We sought, among 12 crystals of space group I-4m2, a crystal with a bulk modulus of 162.5 GPa to within 6.0 GPa. Candidates were calculated one after another with PBE using CP2K.

The following table gives the formation energy of the candidates, taken from earlier calculations.

| candidate | formation energy (eV/atom) |
|---|---|
| In3AsN2 | 0.1344 |
| Si2Ge3Sn | 0.0767 |
| SnSiO4 | -1.7831 |
| Al3SbAs2 | -0.3686 |
| YTaSi2O8 | -2.9393 |
| AlGa2AsP2 | -0.4825 |
| GeSnO4 | -1.3435 |
| In3Sb2As | -0.1591 |
| In3Sb2P | -0.1308 |
| ZrGeO4 | -2.3936 |
| Cd3Se2S | -0.6705 |
| SiGeO4 | -1.9307 |

Earlier results establish a tendency within crystals of space group I-4m2: those with a higher formation energy mostly have a lower bulk modulus. The candidates were chosen with this in mind. We began with AlGa2AsP2, for which the bulk modulus is 72.3 GPa. Since the result is too low, SiGeO4, whose formation energy is lower at -1.9307 eV/atom, was calculated next, giving 185.6 GPa. A straight line through the two most recent results meets the target at a formation energy near -1.6354 eV/atom. The nearest remaining candidate, SnSiO4 with -1.7831 eV/atom, gives 160.3 GPa. This crystal thus satisfies the target of 162.5 GPa within the tolerance and is the one sought.